**Searching crystals that contain germanium for a desired effective electron mass**

Using LDA in GPAW 26.7.0, we went through 9 crystals that contain germanium one candidate at a time, looking for one with an effective electron mass of 0.640 mₑ, within 0.030 mₑ. The crystal structures had been relaxed with r2SCAN before these calculations. Each candidate's minimum direct gap is already available from earlier calculations, and we list these values here.

| candidate | structure | minimum direct gap (eV) |
|---|---|---|
| Li2GeS3 | Cmc2_1 | 2.5 |
| Si2GeSnO8 | P-1 | 2.5 |
| Hf2TiGeO8 | Cm | 3.0 |
| BaGe2O5 | P-1 | 2.2 |
| Si4GeC5 | P3m1 | 3.0 |
| Ag2GeS3 | Cmc2_1 | 0.5 |
| GeC3O8 | C2 | 4.3 |
| Ge5Te4S | Cm | 0.7 |
| Sc2Ge2Te3S2 | Cm | 0.8 |

Earlier work on crystals that contain germanium shows that their minimum direct gap and effective electron mass mostly rise together: a larger minimum direct gap tends to mean a larger effective electron mass. This informs our choice. For Ag2GeS3, the first candidate, we obtain 0.100 mₑ. This is too low, so we turn to a crystal with a larger minimum direct gap: Sc2Ge2Te3S2, whose minimum direct gap is 0.8 eV. It gives 0.638 mₑ. This meets the target of 0.640 mₑ within the tolerance, so the search ends with this crystal.